Dependence of the density of TiO2 (Pnma) on biaxial strain in the (100) plane

This section determines the biaxial strain in the (100) plane at which the density of TiO2 (Pnma) equals 3.783 g/cm³ to within 0.006 g/cm³, using SevenNet-0 calculations in SevenNet. Only the settings -1, 0, +1 and +2 % are accessible to the calculations.

The search begins at 0 %, where the value is 3.747 g/cm³. The current value is too low. It is known that stretching a crystal usually lowers its density. The search therefore moves to -1 %, which yields 3.782 g/cm³. This value meets the target of 3.783 g/cm³ within the tolerance, and no further run is needed.